Tuning the volume per atom of GaPt2Bi (Pmmn) by biaxial strain in the (001) plane

We want the biaxial strain in the (001) plane that brings the volume per atom of GaPt2Bi (Pmmn) to 19.39 Å³, give or take 0.01 Å³. Calculations with PBEsol, run in VASP, are used to find it. Worth bearing in mind that runs are limited to -3, -2, -1 and 0 %.

The first run, at 0 %, gives 19.46 Å³. Current result too high. Physically, stretching a crystal usually gives it more volume. That points towards -2 %, which returns 19.32 Å³. The last two runs, joined by a straight line, point to roughly -1.0 %. Running at -1 %, the nearest available, gives 19.38 Å³. That is near enough to 19.39 Å³. Search finished after three runs.

Full list of runs, earliest at the top:

| strain (%) | volume per atom (Å³) |
|---|---|
| 0 | 19.46 |
| -2 | 19.32 |
| -1 | 19.38 |